# Finding the share of Ge replaced by Bi at which SiGe (Cm) has the distance to the site's neighbours we want

The goal is a distance to the site's neighbours of 2.695 Å for SiGe (Cm), within 0.003 Å. We look for the share of Ge replaced by Bi that gives it. The runs use PBEsol in the unnamed plane-wave code. Nothing between the listed points is computed. The available settings are 0, 4, 6.67 and 10 %.

At 4 %, the first run gives 2.682 Å. We are below the target. To learn which way to move, we run at 6.67 %. The result is 2.688 Å. The last two runs define a straight line. That line reaches the target around 9.8 %. So we go to 10 %, which gives 2.703 Å. The search ends without a match. The results for 6.67 % and 10 % lie on either side of 2.695 Å. These settings are neighbours, and neither is within the tolerance. 6.67 % is closest, with 2.688 Å. Between them, a straight line crosses the target at about 8.2 %.